Going through films that contain iridium for one with the wanted density of states near the Fermi level

Looking for a density of states near the Fermi level of 1.06 states/eV per atom within 0.06 states/eV per atom among 13 films that contain iridium, calculating one candidate at a time with PBEsol in VASP. From earlier calculations we already know the mean nearest-neighbour distance for every candidate. Here they are:

\begin{tabular}{lrrr}
\hline
candidate & crystal structure & film & mean nearest-neighbour distance (Å) \\
\hline
PtIrGe2(100) & Pmn2\_1 & 3.7 Å & 2.46 \\
PdIrGe2(010) & Pmc2\_1 & 18.6 Å & 2.46 \\
IrCS4(010) & P2\_1/c & 8.5 Å & 1.87 \\
Pd2Ir(010) & Cmmm & 5.8 Å & 2.67 \\
Ni3IrSi4(001) & – & 9 Å, Ir at the surface & 2.34 \\
LaIrP(110) & I4\_1md & 7.3 Å & 2.52 \\
NiPd2IrGe2(001) & P-4m2 & 12.7 Å & 2.47 \\
NiIrRuSi6(100) & Imm2 & 5.8 Å & 2.34 \\
Co5Ir(010) & Cmmm & 5.3 Å & 2.51 \\
Ni2CuIr(110) & Pmmm & 4.2 Å & 2.49 \\
VIr(110) & P4/mmm & 11.5 Å & 2.60 \\
IrRu(11-20) & WC type & 8.1 Å & 2.57 \\
CoIr2(0001) & CdI2 type & 12.7 Å & 2.54 \\
\hline
\end{tabular}

Earlier work on films that contain iridium suggests a rule of thumb: where the mean nearest-neighbour distance is larger, the density of states near the Fermi level is mostly higher too. We follow it here.

Run 1 is IrCS4(010), and the density of states near the Fermi level comes out as 0.32 states/eV per atom. That falls short. Trying a larger mean nearest-neighbour distance with Ni3IrSi4(001) (2.34 Å) gives 0.41 states/eV per atom. Below target. Next is LaIrP(110), with a larger mean nearest-neighbour distance (2.52 Å). Result: 0.49 states/eV per atom. Too low, so we chose Pd2Ir(010), with a larger mean nearest-neighbour distance of 2.67 Å. It gives 1.72 states/eV per atom. The linear estimate points to a mean nearest-neighbour distance of about 2.59 Å. Closest among the rest is VIr(110), with 2.60 Å. Result: 1.09 states/eV per atom. This is the crystal we were looking for, found after five runs.